Search for a target net spin moment per atom among crystals that contain cobalt

Which of 8 crystals that contain cobalt comes to a net spin moment per atom of 0.40 μB, within 0.09 μB, was determined through successive r2SCAN calculations in the unnamed code, one candidate per run. The atomic positions and cell shapes had been optimized beforehand with PBE. Values of the density of states near the Fermi level from earlier calculations are available for all candidates and are given in the table.

\begin{tabular}{lrr}
\hline
candidate & structure & DOS within 0.2 eV of the Fermi level (states/eV per atom) \\
\hline
MnFeCo & I4mm & 0.737 \\
Mn3Co2Ni & P4/mmm & 0.586 \\
MnFe2Co & Imm2 & 0.700 \\
FeCoPd2 & Pmmm & 0.692 \\
ErGa5Co & P4/mmm & 0.857 \\
La2CoSnO6 & Fm-3m & 0.602 \\
Zr2VCoH6 & Amm2 & 0.295 \\
TaCo3Rh3W & P-4m2 & 0.387 \\
\hline
\end{tabular}

Earlier results for crystals that contain cobalt show that those with a higher density of states near the Fermi level mostly have a larger net spin moment per atom, and this trend guided the choice. The search begins with Mn3Co2Ni, which gives 2.18 μB. The result lies above the target, and the search moves to a lower density of states near the Fermi level. For Zr2VCoH6 (0.295 states/eV per atom) the calculation yields 0.22 μB. The straight line connecting the two most recent results reaches the target at a density of states near the Fermi level of about 0.322 states/eV per atom, so TaCo3Rh3W, with 0.387 states/eV per atom, is calculated next. It gives 0.34 μB. This crystal is therefore the one that was sought, and the search ended there.